# Biaxial strain in the (001) plane and the volume per atom of Ga2AsCl (Pmn2_1)

This section determines, by PBEsol calculations in GPAW, the biaxial strain in the (001) plane for which the volume per atom of Ga2AsCl (Pmn2_1) is 26.69 Å³, within 0.05 Å³. Results may be obtained at -2, -1, 0, +1 and +2 %, but not at intermediate or other settings.

The initial run is made at 0 % and gives 26.21 Å³.

At this stage the result was too low. It is known that stretching a crystal usually gives it more volume. Accordingly, the search moved to +1 %, where the calculated value was 26.47 Å³.

A straight line through the last two runs reaches the target at about +1.8 %. The nearest available setting, +2 %, gives 26.72 Å³.

This satisfies the tolerance. In total the search comprised three runs.